Searching antimony-doped crystals for a target substitution energy

I looked for a crystal among 12 antimony-doped crystals with a substitution energy of 7.825 eV, give or take 0.300 eV. Each candidate was calculated in turn with PBEsol in Quantum ESPRESSO 7.5.

I collected the change in volume per atom of the candidates from earlier calculations in this table:

```
candidate,crystal structure,defect,change in volume (%)
Zn2SiO4,I-42d,"Sb-doped, cell of 28 atoms",5.14
Rh2As,antifluorite,"Sb-doped, cell of 24 atoms",2.07
Ti3Co3Si2Ge,P-6,"Sb-doped, cell of 27 atoms",2.68
CsAuTe,Pmma,"Sb-doped, −2.4% biaxial strain in the (001) plane, cell of 24 atoms",0.37
Pb2SeS,P4/mmm,"Sb-doped, +0.75% biaxial strain in the (001) plane, cell of 32 atoms",0.15
TiPdGe,P-62m,"Sb-doped, cell of 27 atoms",2.12
GeSn,zinc blende,"Sb-doped, cell of 32 atoms",0.91
SiSn7,P-43m,"Sb-doped, cell of 32 atoms",2.31
Ge2SiN4,I-42d,"Sb-doped, cell of 28 atoms",3.32
C,diamond,"Sb-doped, +0.5% biaxial strain in the (111) plane, cell of 32 atoms",4.60
La2SeO2,P-3m1,"Sb-doped, cell of 30 atoms",1.76
Al4Ga2As5P,Cm,"Sb-doped, cell of 36 atoms",1.36
```

I chose the next candidate using a trend from earlier results for antimony-doped crystals: where the change in volume per atom is larger, the substitution energy is mostly higher as well.

1. I began with Sb-doped SiSn7 and got -0.136 eV.
2. Since the result is below the target, I picked Sb-doped C, with a larger change in volume per atom of 4.60 %. Its result is 14.977 eV.
3. From a linear estimate over the last two runs, the change in volume per atom should be about 3.52 %. The closest remaining candidate is Sb-doped Ge2SiN4 at 3.32 %, which gives 3.420 eV.

After three runs, the search ends without a match. Going by the results so far and the rule I used to pick candidates, the crystal I am after should have a change in volume per atom between 3.32 % and 4.60 %, but none of the untried candidates falls in that range. The closest I got was Sb-doped Ge2SiN4, at 3.420 eV.